Calculations with Quantum ESPRESSO at the PBEsol level are employed to determine the pressure at which the isotopically pure lattice thermal conductivity at 300 K of MgO (rock salt) equals 73.64 W/(m K) within 0.90 W/(m K). Only the settings 0, 1.5, 3 and 4.5 GPa are accessible to the calculations, which restricts the comparison to these points.

A calculation at 4.5 GPa provides the starting value of 79.56 W/(m K).

A value that is too high at the very end of the range leaves only the settings on one side to be tried, and the search accordingly moved to 3 GPa, where the result was 73.44 W/(m K).

As this result falls within the tolerance around the target of 73.64 W/(m K), the search stopped at this point.